# Crystals that contain niobium: locating a crystal with a prescribed shear modulus

We searched 11 crystals that contain niobium for a crystal whose shear modulus equals 198.90 GPa to within 8.00 GPa, calculating one candidate at a time with PBEsol in GPAW. For each candidate, the formation energy was already available from earlier calculations and is listed here.

| candidate | formation energy (eV/atom) |
|---|---|
| Ta2NbGe6 (C222) | −0.38 |
| NbMoGe4 (P4/mmm) | −0.32 |
| TaNbTe8 (P422) | −0.31 |
| NbMoB4 (P6/mmm) | −0.57 |
| HfNbN2 (Pmm2) | −1.41 |
| NbRhIr2 (P4/mmm) | −0.60 |
| Ta2NbC3 (P-3m1) | −0.67 |
| NbGe2 (I4/mmm) | −0.38 |
| NbCu3S4 (P-43m) | −0.63 |
| NbVN2 (Pmm2) | −1.29 |
| NbRhPb (half-Heusler) | −0.17 |

Among crystals that contain niobium, earlier results showed that the shear modulus was mostly lower where the formation energy was higher, and candidates were chosen accordingly.

For Ta2NbGe6, the first crystal calculated, the result was 118.45 GPa.

The next candidate, Ta2NbC3, was chosen for its lower formation energy of −0.67 eV/atom, because the previous value was too low. It gave 222.93 GPa.

From the last two results, a straight line indicated a formation energy of about −0.60 eV/atom. Of the crystals not yet calculated, NbRhIr2 (−0.60 eV/atom) was closest and gave 202.01 GPa.

With this result, the crystal that was looked for had been found.